Among 14 crystals of space group P3m1, one with a band gap of 2.918 eV within 0.200 eV is sought. Candidates are calculated one after another using HSE06 in VASP. The geometries used here come from an earlier relaxation with PBEsol. The mean atomic mass of each candidate is already known and is listed below.

| candidate | mean atomic mass (u) |
|---|---|
| SrGaSiH | 46.6 |
| Mg4SiGeO8 | 23.3 |
| InAuSe2 | 117.4 |
| MgZn3O4 | 35.6 |
| AlGa5N6 | 38.3 |
| Si2Ge2SnC | 55.4 |
| ZnPb3Se4 | 125.4 |
| Al4GaInAs6 | 61.8 |
| Ga6As5P | 68.7 |
| CsRbTiF6 | 42.2 |
| ScAlAs2 | 55.4 |
| MgZn2TeS2 | 57.8 |
| Al3Ga3AsP5 | 43.3 |
| Al2In2AsP3 | 56.4 |

The choice of candidates rests on a trend seen in earlier results for crystals of space group P3m1, where a higher mean atomic mass mostly comes with a smaller band gap. The first candidate is ScAlAs2, with a band gap of 2.258 eV. As the result falls short of the target, the next candidate has a lower mean atomic mass. This is SrGaSiH, at 46.6 u, which gives 0.816 eV. For SrGaSiH, the value departs from the target rather than approaching it. The mean atomic mass thus accounts for only part of the variation, and further candidates are needed. A result below the target calls for a crystal with a lower mean atomic mass. The next candidate, Mg4SiGeO8 (23.3 u), gives 5.824 eV. The last two results, taken on a straight line, point to a mean atomic mass of about 36.8 u. The closest remaining crystal, MgZn3O4 with 35.6 u, gives 2.921 eV. This meets the target: MgZn3O4 gives 2.921 eV. The search took four runs.